Finding the share of Ta replaced by Nb that gives TaB2 (P6/mmm) a chosen bulk modulus

We want to know at which share of Ta replaced by Nb the bulk modulus of TaB2 (P6/mmm) reaches 252.2 GPa, within 0.8 GPa. We answer this with PET-OMAD-S calculations in UPET. Runs are available at 0, 33.3, 66.7 and 100 % and at no other settings.

At 33.3 %, the starting point, the calculation yields 263.8 GPa. The result is higher than wanted. Which way to move is not yet known from one run, so the next calculation is at 66.7 %. It gives 258.2 GPa.

The result moved the right way but is still short of the target, so we go on to 100 %, which gives 252.7 GPa. With this result inside the tolerance, we stop after three runs.